The task is to find, among 12 crystals of space group P3m1, a crystal whose minimum direct gap is 2.1 eV within 0.1 eV. Each candidate is computed in turn with G0W0@PBE in VASP 6.6.1. Structural relaxation was not part of these runs: it had been done before with r2SCAN.

The table gives the known mean atomic mass of the candidates.

```
candidate    mean atomic mass (u)
AlGaBN3                        25
ScIn2BN4                       43
Si3Ge                          39
KMgBiH6                        31
Al2Ga3InAs6                    69
GeC                            42
AlInAsP                        62
GaB2As2P                       45
TiSiC2                         25
MgInBiH6                       39
ScGaN2                         36
Ga2InP3                        58
```

Here we rely on earlier results for crystals of space group P3m1, in which a higher mean atomic mass mostly goes together with a smaller minimum direct gap. For AlInAsP, the first candidate, the result is 1.9 eV. As the value falls short of the target, the next candidate should have a lower mean atomic mass. This is Ga2InP3, at 58 u, which gives 1.7 eV. Here the rule of thumb fails: Ga2InP3 lies further from the target, so more than mean atomic mass matters. The search proceeds. To bring the value up, the next candidate has a lower mean atomic mass: GaB2As2P (45 u). It returns 2.1 eV. With this crystal the search ends after three runs.